Which share of Sc replaced by Y gives ScInO3 (R3c) a mean nearest-neighbour distance of 2.0885 Å, within 0.0040 Å? Calculations with PBE in Quantum ESPRESSO 7.5 will tell us. Before guessing, remember that the setting can only be 0, 25, 50, 75 and 100 %, because those are the runs we are able to do.

We start at 25 % and get 2.1130 Å. Higher than we want. A single run can't show the direction, so we take 0 % next and get 2.0898 Å. So we are within the tolerance of the target and can stop here.